### Finding a given minimum direct gap within crystals of space group Cm

Target: a minimum direct gap of 2.563 eV, within 0.100 eV. Candidates: 13 crystals of space group Cm. Method: optB86b-vdW in VASP, one candidate per run. The crystal structures were relaxed beforehand with r2SCAN.

The candidates and their known mean atomic masses:

| candidate | mean atomic mass (u) |
|---|---|
| Zn2CdHgTe4 | 119.27 |
| Ge2SnTe2Se | 99.69 |
| B6AsN5 | 17.48 |
| ScGa3O6 | 35.01 |
| ScAl3O6 | 22.19 |
| Ge2SnTe3 | 107.80 |
| BaSrTi2O6 | 41.67 |
| Ge2PbTe2Se | 114.44 |
| Ti2SnPb3O9 | 65.34 |
| Si5SnC6 | 27.60 |
| Ge2SnS3 | 60.02 |
| Al3Ga5As8 | 64.31 |
| Ge2SnSe3 | 83.48 |

Among crystals of space group Cm, earlier results link a higher mean atomic mass to a smaller minimum direct gap in most cases. The search uses this.

First calculated is ScAl3O6: 4.310 eV. A higher mean atomic mass should lower the result, so Ti2SnPb3O9 (65.34 u) follows and gives 2.632 eV. That matches the target of 2.563 eV, so this is the crystal sought. The search ends after two runs.